Which of the crystals that contain phosphorus has the electronic permittivity we need

The question was which of 14 crystals that contain phosphorus has an electronic permittivity of 6.55, to within 0.20. I calculated the electronic permittivity for one candidate at a time with PBEsol in VASP 6.6.1. The candidates' band gaps, from calculations done earlier, are set out in this table:

| candidate | structure | band gap (eV) |
|---|---|---|
| InPS4 | I-4 | 2.27 |
| Y2VPO8 | I-4m2 | 3.03 |
| Ca3AsPO8 | R3m | 4.37 |
| Sr3PCl3 | Pm-3m | 1.47 |
| Ag5PS4Cl2 | Amm2 | 1.37 |
| Mg3P2O8 | R-3m | 4.75 |
| Al3InP4 | P-43m | 1.64 |
| Ca3P2O8 | R-3m | 5.55 |
| ZnGaPS | R3m | 1.76 |
| Al5AsP4 | I-4 | 1.41 |
| BPS4 | I-4 | 2.22 |
| NaPF6 | Fm-3m | 7.23 |
| K4Mg4SbP3 | I4mm | 1.50 |
| Al5GaP6 | P31m | 1.61 |

Within crystals that contain phosphorus, earlier results point to a lower electronic permittivity for those with a larger band gap in most cases, so I used that as a guide.

The search began with Mg3P2O8, giving 3.03. Too low, so I moved to a crystal with a smaller band gap, namely BPS4 (2.22 eV), which gave 6.62. This crystal fits the target, so no further candidates needed checking.